Selecting one of the crystals that contain nitrogen by its effective electron mass

Which of 9 crystals that contain nitrogen reaches an effective electron mass of 0.322 mₑ, within 0.007 mₑ? To answer this, I computed the effective electron mass of one candidate at a time with PBE+D4 in CP2K 2026.2. From earlier calculations, I compiled the minimum direct gap of all candidates, as listed below.

| candidate | structure | minimum direct gap (eV) |
|---|---|---|
| Ba2H3NO6 | P-62m | 2.7 |
| Al4As2PN | I-4 | 1.0 |
| GaB2SbN2 | Cm | 0.5 |
| B3PN2 | Amm2 | 0.7 |
| SrZnNF | P4/nmm | 1.3 |
| Ca3SbN | Pm-3m | 0.3 |
| B4PN3 | Imm2 | 1.4 |
| Al2PN | Pmc2_1 | 0.8 |
| ZnSiN2 | R3m | 0.9 |

I chose candidates using a trend seen in earlier results for crystals that contain nitrogen: those with a larger minimum direct gap mostly also have a larger effective electron mass.

1. The search opened with ZnSiN2, which yielded 0.266 mₑ.
2. That is too low. Moving to a larger minimum direct gap, I calculated Al4As2PN, whose minimum direct gap is 1.0 eV, and found 0.224 mₑ.
3. For Al4As2PN the value moved away from the target rather than toward it. The minimum direct gap therefore does not account for everything, but I kept using it as a guide. With the result too low, I selected SrZnNF, which has a larger minimum direct gap of 1.3 eV. It yielded 0.283 mₑ.
4. A straight line through the last two results puts the target at a minimum direct gap of about 1.5 eV. Of the remaining candidates, B4PN3 comes closest, at 1.4 eV, and it gave 0.323 mₑ.

This crystal is therefore the one I was looking for.